The question here is which of 9 crystals of space group C2/m that contain sulfur has a mean nearest-neighbour distance of 2.511 Å, within 0.020 Å. The mean nearest-neighbour distance is calculated for one candidate at a time with PET-MAD-S 1.6 in UPET.

The following table gives the known mean atomic mass of every candidate.

```
candidate   mean atomic mass (u)
Ca4NbPS8                   38.62
Ge8Se5S3                   67.00
Cs2PdPt2S4                 98.96
Sn5PbS6                    82.76
CuSbS2                     62.36
In2S3                      65.16
Cd8Te4Se3S                104.92
Sn8Se5S3                   90.04
Pb8Se5S3                  134.29
```

Within crystals of space group C2/m that contain sulfur, earlier results show that the mean nearest-neighbour distance is mostly larger where the mean atomic mass is higher. This tendency guides the selection.

1. For Sn5PbS6, the first candidate, the mean nearest-neighbour distance comes out as 2.864 Å.
2. With the value too high, Ca4NbPS8 follows, having a lower mean atomic mass of 38.62 u. It gives 2.511 Å.

The tolerance is satisfied, which identifies this crystal as the one the search was looking for.